This search uses PBEsol in VASP 6.6.1 to find the pressure at which FePd2Pt (Heusler) reaches a mean nearest-neighbour distance of 2.6333 Å within 0.0020 Å. Keep in mind that the search is limited to the settings 0, 2, 4, 6 and 8 GPa, because runs can only be carried out at these.

We begin at 0 GPa and obtain 2.6502 Å. The result so far is too high. Since pressure usually brings the atoms closer together, the next setting should lie on the side that corrects this, so we ran 2 GPa, which gave 2.6419 Å. From a linear estimate based on the last two runs, about 4.1 GPa should reach the target. The closest setting available is 4 GPa, giving 2.6339 Å. This result meets the target within the tolerance, so we stopped the search at this point.